The aim is to find which of 16 crystals that contain sodium has a minimum direct gap of 4.84 eV, within 0.20 eV. The minimum direct gap is calculated for one candidate at a time with HSE06@PBE in GPAW. The crystal structures were relaxed with r2SCAN before these calculations. The following table gives the known mean atomic mass of each candidate.

| candidate | mean atomic mass (u) |
|---|---|
| K3NaSe2O6 (P-3) | 33 |
| NaNbO3 (R-3) | 33 |
| NaAs3H2O9 (P-1) | 26 |
| Na3AlP2 (Ibam) | 26 |
| NaSb3H2O9 (P-1) | 36 |
| K3NaW2O6 (P-3) | 50 |
| NaNO3 (R3m) | 17 |
| Na2ZnSiO4 (C222_1) | 25 |
| Na2AsPH8O10 (Pm) | 15 |
| NaHf2BiO6 (Fm-3m) | 68 |
| NaAuTe4 (P2/c) | 122 |
| NaSeCN (R3m) | 32 |
| NaAgCl2 (P3m1) | 50 |
| NaMoO3F (P2_1/m) | 31 |
| NaReO4 (I4_1/a) | 46 |
| NaNbO3 (P4/mbm) | 33 |

The candidates are crystals that contain sodium. For such crystals that contain sodium, earlier results link a higher mean atomic mass with a smaller minimum direct gap in most cases. The choice relies on this link. The search starts with NaHf2BiO6, which gives 2.45 eV. Below target. Next is NaAs3H2O9, chosen for its lower mean atomic mass (26 u), with the result 4.98 eV. This is within the tolerance. The search ends after two runs with this crystal.